## CrCuTeSe (P3m1): adjusting strain along [0001] under uniaxial stress to reach a given Fermi velocity

Target: a Fermi velocity of 3.43 ×10⁵ m/s for CrCuTeSe (P3m1), to within 0.02 ×10⁵ m/s, by varying the strain along [0001] under uniaxial stress. Calculations were done with PBEsol in GPAW. Calculations can only be run at the following settings: -1.6, -0.8, 0, +0.8 and +1.6 %.

We started at -1.6 %, which gives 3.51 ×10⁵ m/s.
Starting from an extreme setting gave a value above the target. That leaves only the settings on one side, and -0.8 % comes next, at 3.42 ×10⁵ m/s.
That meets the tolerance, and the search finishes after two runs.
For exactly 3.43 ×10⁵ m/s, interpolation between the runs suggests about -0.889 %.